Which of 10 elemental crystals has a Fermi velocity of 11.25 ×10⁵ m/s, within 0.20 ×10⁵ m/s? To find out, we calculate the Fermi velocity for one candidate after another with PBE+D3 in CP2K 2026.2.

Earlier calculations already give the mean nearest-neighbour distance of each candidate, as listed in the table below.

| candidate | structure | mean nearest-neighbour distance (Å) |
|---|---|---|
| In | bcc | 3.2774 |
| Zn | R-3m | 2.6155 |
| As | R-3m | 2.7207 |
| Mg | hcp | 3.1748 |
| Mg | R-3m | 3.1691 |
| Se | Pm-3m | 2.8152 |
| Ca | bcc | 3.8583 |
| Al | fcc | 2.8308 |
| Au | fcc | 2.8952 |
| Ga | bcc | 2.8995 |

To pick candidates, we rely on what earlier results for elemental crystals show: those with a larger mean nearest-neighbour distance mostly have a lower Fermi velocity.

The first candidate is As, and its Fermi velocity comes out as 15.86 ×10⁵ m/s. That is too high, so a crystal with a larger mean nearest-neighbour distance is next: Mg (hcp), whose mean nearest-neighbour distance is 3.1748 Å. It gives 11.16 ×10⁵ m/s. That matches the target of 11.25 ×10⁵ m/s closely enough, and this crystal is the one the search was after.